Screening crystals of space group P3m1 by mean nearest-neighbour distance

We look for a crystal among 10 crystals of space group P3m1 with a mean nearest-neighbour distance of 2.621 Å, to within 0.030 Å. Each candidate is calculated separately, using WC in SIESTA 5.4.2. Each candidate's mean atomic mass is known in advance. The values are:

```
candidate   mean atomic mass (u)
Al2GaAsP2                  43.43
HgPbS2                    117.98
GaAuPdSb                  123.72
NbVC                       51.95
CoCu5Ag2                   74.05
Ga3AsN2                    52.02
GaAgO2                     52.40
Al4B4As3N5                 27.87
Zn2HgTe2Se                110.92
WMo7N8                     60.47
```

To choose the next candidate, the workflow relies on earlier results for crystals of space group P3m1: in these, a higher mean atomic mass mostly comes with a larger mean nearest-neighbour distance. We start with GaAgO2, which gives 1.947 Å. That is too low, so the next candidate has a higher mean atomic mass: GaAuPdSb, with 123.72 u. It gives 2.670 Å. The linear estimate from the last two results is a mean atomic mass of about 118.89 u. We take HgPbS2, the nearest candidate left with 117.98 u, and obtain 2.607 Å. Since this matches 2.621 Å within the tolerance, the search ends with this crystal.